# Going through crystals that contain indium to match a band gap

Let's search 11 crystals that contain indium for one whose band gap comes to 3.582 eV, within 0.100 eV, calculating one candidate at a time with HSE06@PBE in GPAW 26.7.0. These calculations start from structures relaxed earlier with another method, namely r2SCAN. What we have to start with is the mean atomic mass of each one:

| candidate | mean atomic mass (u) |
|---|---|
| In2PbO4 (Ama2) | 71.55 |
| Al3InN4 (Cm) | 31.47 |
| In2CdTe4 (P1) | 121.78 |
| Ga2InBN4 (P3m1) | 40.14 |
| Al3InS6 (Cm) | 38.81 |
| AlGaInAs3 (P3m1) | 72.72 |
| Al2Ga2InAs5 (Cm) | 68.28 |
| Al2GaInP4 (Pm) | 45.30 |
| Sr2TaInO6 (Fm-3m) | 56.70 |
| AlInAsP (Pm) | 61.92 |
| AlIn3P4 (Pm) | 61.92 |

Going by earlier results for crystals that contain indium, those whose mean atomic mass is higher mostly have a band gap that is smaller. That steers the next pick.

1. The search opens with AlIn3P4, with a band gap of 1.897 eV.
2. This undershoots. The search turns to Al3InN4, whose mean atomic mass is lower at 31.47 u. The result is 3.486 eV.

That matches 3.582 eV, so the search ends here after two runs.